Finding the pressure that gives Ca2ZrTiO6 (P4/mmm) the volume per atom we want

We now use VASP and PBE to find out at what pressure the volume per atom of Ca2ZrTiO6 (P4/mmm) comes to 12.595 Å³, allowing a tolerance of 0.030 Å³. Only the following settings are available for the runs: 0, 3, 6 and 9 GPa.

The first run, at 0 GPa, gives 13.027 Å³. So far the value is too high. Since pressure lowers the volume per atom, the next setting to try is 3 GPa, which gives 12.796 Å³.

A straight line through the last two runs reaches the target at about 5.6 GPa. The nearest setting available is 6 GPa, which gives 12.584 Å³. This lies within the tolerance, so the search is finished after three runs.